Which of 13 indium-doped crystals had a substitution energy of 1.5 eV, within 0.1 eV? The substitution energy was calculated for one candidate at a time with LDA in VASP 6.6.1.

Earlier calculations had already given the distance to the site's neighbours of each candidate, as listed below.

| candidate | crystal structure | defect | mean distance to neighbours (Å) |
|---|---|---|---|
| BaCdAsF | P4/nmm | In-doped, cell of 32 atoms | 2.9526 |
| Mg5Te3Se2 | R-3m | In-doped, cell of 30 atoms | 2.9248 |
| AlNi | CsCl type | In-doped, cell of 32 atoms | 2.5514 |
| Ge5Sn | P3m1 | In-doped, cell of 24 atoms | 2.5586 |
| Mg2ZnO3 | P3m1 | In-doped, cell of 36 atoms | 2.1041 |
| TiMoSi2 | Pmm2 | In-doped, cell of 32 atoms | 2.8263 |
| MgSc4Al2Cd | R-3m | In-doped, cell of 32 atoms | 2.9534 |
| SiC | zinc blende | In-doped, cell of 54 atoms | 2.1064 |
| SiGeO4 | Cmmm | In-doped, cell of 24 atoms | 2.0433 |
| SnSiO4 | Cmmm | In-doped, cell of 24 atoms | 2.0860 |
| MgGeN2 | Pna2_1 | In-doped, cell of 32 atoms | 2.1787 |
| SnO2 | P4_2/mnm | In-doped, +3% biaxial strain in the (001) plane, cell of 24 atoms | 2.1431 |
| Al2AsP | P3m1 | In-doped, cell of 36 atoms | 2.5636 |

The choice of candidates drew on a pattern seen earlier in indium-doped crystals: where the distance to the site's neighbours was larger, the substitution energy was mostly lower.

The search began with In-doped MgSc4Al2Cd, which gave -0.8 eV.

That was too low, so the next candidate had a smaller distance to the site's neighbours: In-doped AlNi, with 2.5514 Å. It gave 1.5 eV.

That was close enough to 1.5 eV, so this crystal was the one the search had been looking for. It took two runs.